Target: maximum zone-centre phonon frequency without LO shift of 142.9 cm⁻¹ (tolerance 10.0 cm⁻¹). Candidates: 16 crystals that contain bismuth. Method: r2SCAN, VASP 6.6.1, one candidate per run.

For each candidate, the mean nearest-neighbour distance from earlier calculations is listed below.

```
candidate              mean nearest-neighbour distance (Å)
BaPd2Bi2 (P4/mmm)                                   2.9756
PdBi (NiAs type)                                    2.8518
Al2InBiP2 (Cm)                                      2.4566
ThBi2 (P4/nmm)                                      3.2777
YPdBi (half-Heusler)                                2.8973
TiBi (NiAs type)                                    2.8855
Ca6PbBiN2 (Fm-3m)                                   2.6534
Ca3BiCl3 (Pm-3m)                                    3.0020
CaHgBi (half-Heusler)                               3.1301
Li3Bi (Fm-3m)                                       2.9102
YPtBi (half-Heusler)                                2.9037
TlBiS2 (R-3m)                                       2.9371
RbBiF4 (R-3m)                                       2.3997
Mg3BiAs2P (P-6m2)                                   2.5570
In4BiSb3 (P-43m)                                    2.8550
YNiBi (half-Heusler)                                2.7956
```

The choice of the next candidate follows a trend seen in earlier results for crystals that contain bismuth: a larger mean nearest-neighbour distance mostly comes with a lower maximum zone-centre phonon frequency without LO shift.

For Li3Bi, the first candidate, the calculation gives 313.4 cm⁻¹. Too high. Next candidate with a larger mean nearest-neighbour distance: ThBi2 (3.2777 Å), result 109.9 cm⁻¹. Fitting a straight line to the last two points gives a mean nearest-neighbour distance of about 3.2181 Å. CaHgBi, at 3.1301 Å, is the nearest match left. It yields 137.6 cm⁻¹. Search complete: this crystal meets 142.9 cm⁻¹.